### Adjusting the biaxial strain in its plane to reach a target minimum direct gap in Al2GaIn3Se6 (single layer)

At which biaxial strain in its plane does the minimum direct gap of Al2GaIn3Se6 (single layer) reach 1.64 eV, within 0.03 eV? To answer this I ran calculations with PBEsol+D3(BJ) in GPAW. The crystal structures had been relaxed beforehand with PBEsol. The calculations can only be carried out at 0, +0.75, +1.5 and +2.25 %, so the answer is limited to these settings.

I began at +0.75 %, which gave 1.79 eV. Since the value was too high and the direction was not yet known, I made a second run at 0 %, obtaining 1.81 eV. The direction was wrong. A run on the other side, at +1.5 %, gave 1.72 eV. A linear estimate based on the last two runs gives about +2.83 %, so I took the nearest available setting, +2.25 %. It gave 1.59 eV. The target of 1.64 eV falls between the results for the neighbouring settings +1.5 % and +2.25 %. Since neither result is within the tolerance, no setting qualifies. The best available is +2.25 %, with 1.59 eV, and a linear estimate between the two results gives about +1.96 %.